### Screening crystals that contain silver for a given elastic constant C13

We search 14 crystals that contain silver for an elastic constant C13 of 62.3 GPa, within 2.0 GPa, calculating one candidate after another with PBEsol as implemented in VASP 6.6.1. The formation energy of every candidate is already known from earlier calculations. The table below collects these values.

| candidate | formation energy (eV/atom) |
|---|---|
| YAgSb2 (P4/nmm) | −0.677 |
| BaAgSF (P4/nmm) | −2.085 |
| ScAgS2 (P3m1) | −1.244 |
| AgIr2W (P4/mmm) | −0.001 |
| Al3Ag (P-6m2) | −0.037 |
| Al3Ag (R-3m) | −0.046 |
| NiAgSn2 (P-3m1) | −0.163 |
| BeAg2SnS4 (I-42m) | −0.423 |
| NaLiAg2Se2 (P4mm) | −0.601 |
| NaAgBrCl (R3m) | −1.065 |
| MgAgP (P4/nmm) | −0.310 |
| CuAgCl2 (P-4m2) | −0.404 |
| AlAgO2 (P6_3/mmc) | −2.062 |
| LuZnAgP2 (P3m1) | −0.672 |

Earlier results for crystals that contain silver show that those with a higher formation energy mostly have a higher elastic constant C13, which helps guide the choice here. We begin with NaLiAg2Se2, whose elastic constant C13 comes out as 32.3 GPa. That is too low, so we turn to a crystal with a higher formation energy: Al3Ag (R-3m), whose formation energy is −0.046 eV/atom. It gives 77.9 GPa. From a linear estimate based on the last two results, the target lies at a formation energy of about −0.236 eV/atom. Among those left, NiAgSn2 is nearest (−0.163 eV/atom) and gives 72.1 GPa. That is too high, so we turn to a crystal with a lower formation energy: MgAgP, whose formation energy is −0.310 eV/atom. It gives 71.9 GPa. Too high, so a lower formation energy is called for. The next choice is BeAg2SnS4, at −0.423 eV/atom, and it yields 61.1 GPa. This crystal fits the target of 62.3 GPa, which ends the search.